Matching a wanted estimated Vickers hardness among crystals of space group Imm2

Here the question is which crystal among 12 crystals of space group Imm2 reaches an estimated Vickers hardness of 5.0 GPa, within 0.1 GPa. We calculate the estimated Vickers hardness candidate by candidate with PET-OMat-S in UPET 0.3.1. Before starting, we gather the bulk modulus of each candidate from earlier calculations in the following table.

| candidate | bulk modulus (GPa) |
|---|---|
| AlIn4AsN4 | 105 |
| In3SbAs2 | 43 |
| SiC3 | 254 |
| Ga3SbAs2 | 53 |
| Al5GaIn2As8 | 61 |
| Al3SbAs2 | 60 |
| GaIn4As5 | 50 |
| Si2Ge7Sn | 58 |
| Al5Sb4P | 53 |
| AlIn2As2P | 57 |
| Al3GaSbAs3 | 59 |
| Al7As2P3N2 | 94 |

We can guide the search with a trend seen in earlier results for crystals of space group Imm2: where the bulk modulus is higher, the estimated Vickers hardness is mostly higher as well.

The first candidate is Si2Ge7Sn, and the calculation gives 6.2 GPa.

Because the value is above the target, we look for a lower bulk modulus and take GaIn4As5 (50 GPa). Its result is 4.1 GPa.

Too low. A crystal with a higher bulk modulus should bring us closer, so we try AlIn2As2P with 57 GPa, which gives 4.6 GPa.

No untried candidate has a bulk modulus between 57 GPa and 58 GPa, which is the range that the results so far and the guiding rule point to for the crystal we are after. The search for a crystal meeting the target of 5.0 GPa therefore finishes after three runs without a match, and the best result remains that of AlIn2As2P, at 4.6 GPa.